Matching a required band gap within crystals that contain phosphorus

For 10 crystals that contain phosphorus I look for a band gap of 2.0 eV, allowing 0.1 eV. The band gap is calculated in VASP 6.6.1 with HSE06, one candidate after another. Before these calculations I relaxed the crystal structures with a different method, PBEsol. I list the candidates with their mean atomic mass, which is known in advance.

| candidate | structure | mean atomic mass (u) |
|---|---|---|
| Al2In3As2P3 | Imm2 | 64 |
| Al2InAsP2 | Imm2 | 51 |
| Cd2PCl | P3m1 | 73 |
| BiP | zinc blende | 120 |
| B2SbP | P-4m2 | 44 |
| AgBiPCl | Pmn2_1 | 96 |
| B3P2N | P3m1 | 18 |
| AlGa3P4 | R3m | 45 |
| Ga3SbP2 | I-4m2 | 65 |
| CdSnBiP | R3m | 118 |

The choice is guided by a trend seen earlier for crystals that contain phosphorus. Where the mean atomic mass is higher, the band gap is mostly smaller.

The first candidate is AlGa3P4, and its band gap comes out as 2.3 eV. Since the result lies above the target, I choose a candidate with a higher mean atomic mass. It is Al2InAsP2 (51 u), and the result is 1.9 eV. The search is complete after two runs, since this is the crystal sought.